**Tuning the volume per atom of Al2O3 (R-3c) through the biaxial strain in the (0001) plane**

The volume per atom of Al2O3 (R-3c) is to be brought to 8.702 Å³, within 0.030 Å³, by choosing the biaxial strain in the (0001) plane. Calculations use PET-OMat-S+D3(BJ) in UPET. Only the settings -2, -1, 0, +1 and +2 % are available for calculation.

Run 1 is at 0 % and gives 8.591 Å³.
The search has so far given a value that is too low. We used the fact that stretching a crystal usually gives it more volume to choose the next setting. That setting is +1 %. The result is 8.720 Å³.
This result matches the target of 8.702 Å³ within the tolerance. The search ends here, after two runs.
An interpolation between the runs gives about +0.86 % for exactly 8.702 Å³.